The formation energy of SnS2 (Fd-3m) should reach -0.4057 eV/atom within 0.0040 eV/atom. The share of S replaced by Se is varied to find the point. Method: HSE06, program: the unnamed code. The choice is limited to 0, 25, 62.5, 87.5 and 100 %. Runs at other settings are not possible.

At 25 %, the first calculation gives -0.4145 eV/atom.

The value lies below the target. A second run at 87.5 % should show the direction. It gives -0.3844 eV/atom.

The results at 25 % and 87.5 % lie on either side of the target. 62.5 % sits between them and gives -0.3943 eV/atom.

25 % and 62.5 % are adjacent settings. Their results bracket the target of -0.4057 eV/atom. Neither lies within the tolerance. The nearer one is 25 %, giving -0.4145 eV/atom. The target would be reached at about 41 % on a straight line between them.